### Locating a target net spin moment per atom within crystals that contain gold

Among 14 crystals that contain gold, a crystal with a net spin moment per atom of 1.534 μB (tolerance 0.200 μB) is sought. Each candidate is calculated separately with PBE+U in VASP 6.6.1.

The candidates and their volume per atom, as obtained in earlier calculations:

| candidate | structure | volume per atom (Å³) |
|---|---|---|
| GdAu4Si2 | P4_2/mmc | 18.7 |
| Na4CrAuO5 | Cmcm | 13.7 |
| EuAuSiGe2 | Cmmm | 22.0 |
| Gd3CoAu | C2/m | 25.2 |
| NaCo2AuO3 | P2_12_12_1 | 14.1 |
| Gd2CdAu2 | P4/mbm | 24.6 |
| Ni2AgAuO4 | P6_3/mmc | 12.0 |
| Eu5Au2Sb | I4/mcm | 32.7 |
| Ca2GdAu14Sb | P3m1 | 20.6 |
| Sr2GdAu8Sn3 | Pnnm | 23.6 |
| Gd3Au2Ir7 | R-3m | 18.6 |
| Gd2In5Au3 | P-4m2 | 24.9 |
| Sr2CoAu2O6 | I4/mmm | 13.8 |
| VAgAu2O4 | C2/c | 17.1 |

Among crystals that contain gold, a larger volume per atom has mostly gone with a larger net spin moment per atom in earlier results. The next candidate is chosen on this basis.

The search begins with Ni2AgAuO4, which gives 0.278 μB.

The value is too low. VAgAu2O4, with its larger volume per atom of 17.1 Å³, is calculated next and yields 0.000 μB.

Contrary to the guiding assumption, VAgAu2O4 gives a value further from the target. Volume per atom alone does not account for the result. Further candidates are calculated. Since the value falls short of the target, the search moves to a larger volume per atom. EuAuSiGe2, at 22.0 Å³, gives 1.414 μB.

This is the crystal that was looked for. No further candidates are examined.